For Al2SeS (R3m), the volume per atom depends on biaxial strain in the (0001) plane. The aim is a value of 21.5 Å³, within 0.1 Å³. The calculations are done with PET-OMAD-S+D3(BJ) in UPET. The settings at which a calculation may be performed are restricted to -1.2, 0, +1.2 and +2.4 %.

At 0 %, the first run yields 21.8 Å³.

So far the result was too high. It is known that stretching a crystal usually gives it more volume. That pointed to −1.2 % as the next setting. The run gave 21.5 Å³. The value is close enough to the target. No further runs are needed.